# Finding the share of Si replaced by Ga that gives TiWSi2 (P-6m2) a chosen distance to the site's neighbours

The share of Si replaced by Ga is varied until the distance to the site's neighbours of TiWSi2 (P-6m2), calculated with PBE in VASP 6.6.1, lies within 0.0020 Å of 2.7948 Å. The choice is limited to 0, 5.56, 12.5 and 25 %, since runs are possible only there.

The first result, at 25 %, is 2.8515 Å.

At the first setting, which lies at one end of those available, the value is too high. It follows that the next candidate is 12.5 %. This run gives 2.8281 Å.

The target is still further on, so 5.56 % comes next. It gives 2.7991 Å.

The step was in the right direction but too short. Going on to 0 % gives 2.7877 Å.

The neighbouring settings 0 % and 5.56 % bracket the target of 2.7948 Å, but neither result lies within the tolerance. The closest is 5.56 %, with 2.7991 Å. A straight line between the two results reaches the target at about 3.5 %.